Aim: among 12 crystals of four elements, find one with a mean nearest-neighbour distance of 1.9794 Å, within 0.0300 Å. Candidates are calculated one by one with WC in SIESTA 5.4.2. Already known for all candidates is the mean atomic mass:

| candidate | mean atomic mass (u) |
|---|---|
| Mg2Ge5SnO8 (Pm) | 41 |
| HfNb2Pb3O9 (Cmmm) | 75 |
| Ca2LaSiP (P4mm) | 56 |
| Li2HgSiSe4 (I-42m) | 70 |
| K2TaNbO6 (P4/mmm) | 45 |
| MgHgSn2As4 (I-4) | 95 |
| AlFeBi2O6 (R3) | 60 |
| BaSr2Zr3O9 (Cmmm) | 49 |
| BaSrTi2O6 (P4/mmm) | 42 |
| SrBiSbO6 (P312) | 57 |
| SrCaPI (P4/mmm) | 71 |
| ZnAlSbSe (R3m) | 73 |

Earlier results for crystals of four elements show that a higher mean atomic mass mostly goes with a larger mean nearest-neighbour distance, which guides the choice.

1. First candidate: AlFeBi2O6, with a mean nearest-neighbour distance of 2.0222 Å.
2. The result is too high. Next comes SrBiSbO6, whose mean atomic mass is lower (57 u). It gives 2.1109 Å.
3. SrBiSbO6 breaks the rule of thumb and moves away from the target. Since mean atomic mass is not all that counts, the search goes on. To come down, the next choice is BaSr2Zr3O9, whose mean atomic mass of 49 u is lower. It gives 2.2308 Å.
4. Against the rule of thumb, BaSr2Zr3O9 lands further from the target. The mean atomic mass alone does not decide the result, and the search continues. To come down, the next choice is Mg2Ge5SnO8, whose mean atomic mass of 41 u is lower. It gives 1.9994 Å.

With this result the search has found its crystal, after four runs.